The aim here is to find which of 13 films that contain chromium has a net spin moment per atom of 0.197 μB within 0.020 μB, calculating the net spin moment per atom with PBEsol in GPAW for one candidate at a time. The following table gathers the mean nearest-neighbour distance of the candidates, taken from earlier calculations.

| candidate | crystal structure | film | mean nearest-neighbour distance (Å) |
|---|---|---|---|
| CrO2(100) | P4_2/mnm | 8.8 Å | 1.83 |
| CrPtSb2(10-10) | – | 7 Å, Sb at the surface | 2.68 |
| CrFeTe2(10-10) | P-3m1 | 10.4 Å | 2.57 |
| MnCrAl2Ge2(100) | – | 8 Å, Cr at the surface | 2.48 |
| CrSi2(0001) | P6_222 | 4.2 Å | 2.43 |
| CrCo2Si(110) | Heusler | 5.9 Å | 2.35 |
| NaCrSe2(11-20) | R-3m | 3.7 Å | 2.52 |
| TiCrSe2(11-20) | P-3m1 | 3.6 Å | 2.48 |
| CrPtBiSb(10-10) | – | 7 Å, Bi at the surface | 2.70 |
| CrPtTe4(10-10) | P-3m1 | 10.3 Å | 2.62 |
| NbCrC2(001) | – | 9 Å, Cr at the surface | 2.04 |
| HfTaCrN3(010) | Imm2 | 6.5 Å | 2.09 |
| CrB(001) | – | 9 Å, Cr at the surface | 1.94 |

Among films that contain chromium, a larger mean nearest-neighbour distance has mostly gone along with a larger net spin moment per atom in earlier results, which served as a guide in this search. For CrPtTe4(10-10), the first candidate, the calculated net spin moment per atom is 0.439 μB. Since the result lies above the target, the next candidate has a smaller mean nearest-neighbour distance. It is CrCo2Si(110), at 2.35 Å, and it gives 0.547 μB. The result for CrCo2Si(110) moved away from the target, against the rule of thumb, so the mean nearest-neighbour distance is evidently not all that counts. The search goes on. Being too high, the result leads to CrB(001), a candidate with a smaller mean nearest-neighbour distance of 1.94 Å. Its calculation gives 0.194 μB. This is the crystal that was sought, and the search ends here.